## Finding the pressure that gives MgAg (CsCl type) the wanted volume per atom

To find the pressure that brings the volume per atom of MgAg (CsCl type) to 17.169 Å³, within a tolerance of 0.070 Å³, a sequence of PBEsol calculations was run with VASP 6.6.1. Calculations are available only at 0, 2, 4, 6 and 8 GPa, so the answer has to be drawn from these settings.

The opening run is made at 0 GPa and returns 17.648 Å³. The result so far was too high, and since pressure lowers the volume per atom, the next run used 4 GPa, which gave 16.816 Å³. On a linear estimate the target lies at about 2.3 GPa, and at 2 GPa, the nearest setting available, one obtains 17.207 Å³. This value is within the tolerance of the target, so no further runs were needed, and the search was complete after three runs.